Screening crystals of space group P4/nmm for a chosen value of the density

Among 9 crystals of space group P4/nmm, we look for one with a density of 5.984 g/cm³, within 0.200 g/cm³. Each candidate is calculated in turn, using r2SCAN+rVV10 in VASP 6.6.1.

We already have the mean atomic mass for all candidates. These values are listed here.

| candidate | mean atomic mass (u) |
|---|---|
| HfSnSe | 125.39 |
| SnSe | 98.84 |
| PbS | 119.63 |
| MgGeO2 | 32.23 |
| SrHCl | 41.36 |
| TaPtGe | 149.55 |
| Cd2TeSe | 107.85 |
| ZrSiTe | 82.30 |
| InAs | 94.87 |

For crystals of space group P4/nmm, previous results suggest that the density is mostly higher where the mean atomic mass is higher. The choice is guided by this.

We start with PbS, whose density comes out as 7.670 g/cm³. To bring the value down, we pick SnSe, whose mean atomic mass of 98.84 u is lower. This yields 5.888 g/cm³. This is the crystal we were looking for, and the search ends here.